Search over the biaxial strain in the (0001) plane for AlBiO3 (R3m), target minimum direct gap 2.45 eV, tolerance 0.01 eV. Method LDA, program SIESTA 5.4.2. Runs can be set up at -2.4, -1.2, 0, +1.2 and +2.4 %. Intermediate settings are not possible.

The first calculation, at 0 %, yields 2.49 eV. Above target. To find the direction, a second run at +1.2 %: 2.53 eV. The last two runs, joined by a straight line, put the target near -1.2 %. At -1.2 %, the nearest setting, the result is 2.45 eV. That meets the target 2.45 eV within tolerance. Search stopped after three runs.